The aim is to find the biaxial strain in the (010) plane at which the density of ZrTiO4 (P2/c) reaches 5.377 g/cm³, within 0.007 g/cm³. Calculations with r2SCAN in VASP are used to answer this. Runs can be carried out at -3, -2, -1 and 0 %, and at no other settings.

The search begins at 0 %, where the result is 5.286 g/cm³. Given that stretching a crystal usually lowers its density, and that the present value is too low, the setting −1 % follows. Its result is 5.331 g/cm³.

From a straight line through the latest two points, the target is expected at about −2.0 %. The next run therefore uses −2 %, the closest available setting, and yields 5.377 g/cm³. The result is close enough to the target value of 5.377 g/cm³, so the search ends after three runs.